For Nb2VN3 (Immm), the pressure is sought at which the lattice parameter c equals 9.281 Å to within 0.003 Å. The runs are done with PET-OMat-S in UPET 0.3.1. Runs are available only at 0, 1.5, 3 and 4.5 GPa.

The search starts at 1.5 GPa, which gives 9.264 Å. It is known that pressure usually shortens the lattice parameters. The value so far being too low, 0 GPa was chosen next and gave 9.282 Å. This meets the target of 9.281 Å within the tolerance, and the search stops after two runs. Exactly 9.281 Å would follow at about 0.08 GPa, by interpolation between the runs.